Screening of films that contain potassium for a given ionisation energy

The aim was to find which of 15 films that contain potassium has an ionisation energy of 5.94 eV, within 0.10 eV. Candidates were calculated one after another using r2SCAN in VASP. The calculations used structures that had previously been relaxed with PBEsol.

The band gap of each candidate is known from earlier calculations and is listed below.

```
candidate          crystal structure                     film  band gap (eV)
KHS(110)                      P2_1/m                    9.5 Å            3.9
KNaI2(11-20)                    R-3m                    9.4 Å            4.2
KScO2(11-20)                    R-3m                    9.6 Å            3.2
CsKS(110)               half-Heusler                    8.2 Å            2.1
CsK3Tl2Br6(11-20)                  –   7 Å, Tl at the surface            3.8
K2SeCl2O5(010)                     –  11 Å, Se at the surface            2.6
KTi2AlO6(110)                   Amm2                    6.4 Å            0.7
KSnAs(10-10)                       –   7 Å, As at the surface            0.5
KBiS2(11-20)                       –   10 Å, K at the surface            1.5
RbKCl2(110)                        –   9 Å, Rb at the surface            5.2
KZnP(11-20)                        –    8 Å, K at the surface            1.8
KGdS2(11-20)                    R-3m                    8.1 Å            2.6
CsKBr2(11-20)                      –   7 Å, Cs at the surface            4.6
KLaTiO4(100)                  P4/nmm                    7.6 Å            3.3
KSbF6(001)                     Fm-3m                   13.6 Å            6.1
```

The search is guided by a trend seen in earlier results for films that contain potassium. In these, a larger band gap is mostly accompanied by a higher ionisation energy.

For the first candidate, KZnP(11-20), the ionisation energy came out as 3.97 eV. The last result fell short of the target. We therefore moved to a larger band gap and calculated CsK3Tl2Br6(11-20) (3.8 eV), obtaining 5.92 eV. After two runs, CsK3Tl2Br6(11-20) gave 5.92 eV, which meets the target of 5.94 eV.